# The volume per atom of CdS (wurtzite) as a function of biaxial strain in the (0001) plane

The goal is a volume per atom of 25.314 Å³ for CdS (wurtzite), within 0.020 Å³. We vary the biaxial strain in the (0001) plane and calculate with CHGNet 0.3.0+D3(BJ) in the chgnet package. Calculations are available only at 0, +1, +2 and +3 %.

We start at +1 %. This gives 25.590 Å³. The current result is too high. It is known that stretching a crystal usually gives it more volume. The search therefore moves to 0 %, which gives 25.308 Å³. The result lies within the tolerance. The search ends after two runs.